The formation energy of Si7Ge4Sn3 (Cm) depends on the share of Ge replaced by C, and the task is to find the setting at which it equals 0.16 eV/atom within 0.02 eV/atom. All calculations use PBE in Quantum ESPRESSO. Only the settings 0, 25, 50 and 75 % are available for the runs.

Starting at 25 %, the calculation returns 0.20 eV/atom.

With the value above the target and only one run available, it is not clear in which direction to proceed, so the setting is tried at 50 % as well. This gives 0.32 eV/atom.

The direction of the last step was wrong, and so the next setting is taken on the other side. At 0 %, the calculation gives 0.09 eV/atom.

No available setting meets the target. The neighbouring settings 0 % and 25 % give results on either side of 0.16 eV/atom, but both lie outside the tolerance. Of the two, 25 % comes closer, with 0.20 eV/atom, and a linear interpolation between them places the target at about 16 %.